The task is to find a crystal with an effective hole mass of 0.460 mₑ, within 0.050 mₑ, among 13 crystals that contain zinc. Each candidate is calculated separately with mBJ in VASP 6.6.1. The structures used here come from an earlier relaxation with PBEsol.

Previous calculations supply the minimum direct gap for all candidates. They are listed below.

```
candidate    structure  minimum direct gap (eV)
Zn3CdS4           P3m1                     2.93
ZnCd3Se2S2        P3m1                     2.12
MgZn3Hg2Se6         Cm                     1.48
ZnHgTeSe          P3m1                     0.57
MgZn4CdO6         P3m1                     1.63
Mg3ZnCd4Te8      I-4m2                     2.31
MgZn3Hg2S6          Cm                     2.15
MgZnCd2S4         P3m1                     2.90
ZnSi2GeO6           R3                     5.40
ScZn2Al3O8        R-3m                     5.51
MgZn3Hg2Te6         Cm                     1.31
ZnSnSe2             Pm                     1.64
CaMgZn4As4        P2/m                     0.94
```

For crystals that contain zinc, previous results link the two properties. A larger minimum direct gap usually comes with a larger effective hole mass. This guides the choice. We begin with CaMgZn4As4, which gives 0.223 mₑ. The value lies below the target. A larger minimum direct gap is called for, and ZnSnSe2, at 1.64 eV, gives 0.471 mₑ. The result falls within the tolerance around the target. This crystal is therefore the one looked for, found after two runs.